Among 9 crystals that contain silicon, I wanted one with a volume per atom of 9.076 Å³, to within 0.500 Å³. The volume per atom was calculated with MACE-MPA-0 in MACE for one candidate at a time.

For each candidate the mean atomic mass is already known and given here.

```
candidate	structure	mean atomic mass (u)
Ti2SiGeO8	I-4	27.04
SiGe2Sn	R3m	73.01
PdPt5SiGe2	Pm	139.46
Ni6PdPtSi8	Pm	54.90
TmCo2Si2	I4/mmm	68.59
Ba2Si3	Imm2	71.78
Co2NiRuSi8	Cm	41.86
BaGaNi2Si	I4mm	70.50
MnIrSi	Pnma	91.75
```

For crystals that contain silicon, earlier results point to a pattern: a higher mean atomic mass usually comes with a larger volume per atom. That is what I went by here.

I began with Ba2Si3 and got 30.284 Å³. Above the target, so I went to a lower mean atomic mass. Ti2SiGeO8 (27.04 u) gives 9.415 Å³. This crystal is the match, and the search is finished after two runs.